## The minimum direct gap of As4Se3S3 (single layer) as a function of strain along a shortest lattice vector under uniaxial stress

This exercise finds the strain along a shortest lattice vector under uniaxial stress giving As4Se3S3 (single layer) a minimum direct gap of 1.864 eV, within 0.009 eV. All runs are PBEsol calculations in GPAW. Only the settings 0, +1, +2 and +4 % are available for runs.

Starting at 0 % gives 1.840 eV. The first result, taken at an end of the range, was too low. This leaves only one direction open. Running with +1 % gives 1.885 eV. The search ends without a setting inside the tolerance. The results for 0 % and +1 %, which are neighbours, enclose the target of 1.864 eV. Of these, +1 % comes closest with 1.885 eV. Drawing a straight line between them gives about +0.5 % for the target.